### The pressure that brings Al4Ga4AsN7 (Pm) to the wanted mean nearest-neighbour distance

You want to know what pressure brings the mean nearest-neighbour distance of Al4Ga4AsN7 (Pm) to 1.9482 Å, give or take 0.0008 Å. I find out with PET-OMat-S in UPET. Keep in mind that the setup allows 0, 1.5, 3 and 4.5 GPa and nothing else.

At 0 GPa, the first run comes out at 1.9539 Å.

At this point the result is too high, and pressure usually brings the atoms closer together. That points to 3 GPa, and the run there gives 1.9428 Å.

From the last two runs, a linear estimate gives about 1.5 GPa. The nearest available setting is 1.5 GPa, and there I get 1.9483 Å.

That settles it: 1.5 GPa gives 1.9483 Å, within range of 1.9482 Å.